Goal: among 11 films with (11-20) faces, find one with an ionisation energy of 5.15 eV within 0.08 eV. Each candidate is calculated in turn with HSE06 using VASP. All crystal structures had been relaxed with PBEsol before these calculations. From earlier calculations, each candidate has a known band gap:

```
candidate,crystal structure,film,band gap (eV)
Hg2SeS(11-20),P3m1,6.4 Å,2.01
Ge4SnTe2S3(11-20),R3m,8.1 Å,1.20
Mg5Si5Bi2As8(11-20),–,"10 Å, Bi at the surface",0.73
ZnS(11-20),R3m,7.6 Å,3.92
InSb(11-20),wurtzite,9.2 Å,1.59
MgZn2CdS4(11-20),R3m,9.8 Å,3.43
Al4C3(11-20),R-3m,6.7 Å,2.23
Al3GaSb4(11-20),R3m,4.4 Å,1.94
Ge3TeSeS(11-20),P3m1,7.9 Å,1.11
SnPb2Se3(11-20),P-3m1,8.5 Å,1.26
Pb2TeSe(11-20),R-3m,4.4 Å,1.86
```

The choice is guided by earlier results for films with (11-20) faces: where the band gap is larger, the ionisation energy is mostly higher too. The first candidate is Ge4SnTe2S3(11-20), and its ionisation energy comes out as 5.03 eV. Below target, so the search moves to a larger band gap: SnPb2Se3(11-20) at 1.26 eV gives 4.77 eV. Against expectation, SnPb2Se3(11-20) lands further from the target. Clearly band gap alone does not decide, and the search continues. Since the result falls short of the target, Pb2TeSe(11-20) follows, with a larger band gap of 1.86 eV, and yields 5.07 eV. This crystal is the one sought, matching 5.15 eV. The search ends after three runs.